We look for the strain along [111] under uniaxial stress that gives MgS (zinc blende) a volume per atom of 22.86 Å³, within 0.01 Å³, using r2SCAN calculations in GPAW. You may choose from -0.75, 0, +0.75 and +1.5 %, and no other settings are possible.

The first run, at 0 %, gives 22.70 Å³. So far the result is too low, and it is known that stretching a crystal usually gives it more volume. The search therefore continues with +1.5 % and obtains 22.85 Å³. With this, the result is within the tolerance and we stop after two runs.